Screening crystals with the Heusler structure by density of states near the Fermi level

Which of 12 crystals with the Heusler structure has a density of states near the Fermi level of 0.46 states/eV per atom, within 0.02 states/eV per atom? Candidates are calculated one at a time with PW91 using SIESTA.

For reference, the table gives the volume per atom of all candidates. The numbers are from earlier calculations.

| candidate | volume per atom (Å³) |
|---|---|
| LiAg2Ge | 16.805 |
| LiMg2Ge | 19.410 |
| MgAlRh2 | 14.268 |
| MgAlIr2 | 14.312 |
| MgSc2Al | 20.936 |
| LiZnPd2 | 13.787 |
| Lu2MgAl | 23.156 |
| AlRu2Mo | 14.418 |
| LiPd2Sb | 16.463 |
| LiPd2Ge | 14.239 |
| LiPd2Sn | 16.242 |
| LiZrPt2 | 16.599 |

Among crystals with the Heusler structure, a larger volume per atom usually goes with a higher density of states near the Fermi level. The search uses this to pick the next candidate.

The first candidate is AlRu2Mo. Its density of states near the Fermi level comes out as 1.00 states/eV per atom. The value exceeds the target. The search moves to a smaller volume per atom. LiZnPd2 has 13.787 Å³ and gives 0.17 states/eV per atom. The linear estimate for the volume per atom is about 14.007 Å³. Of the remaining crystals, LiPd2Ge is closest, at 14.239 Å³. The value is 0.45 states/eV per atom. The search is complete after three runs. This crystal meets the target.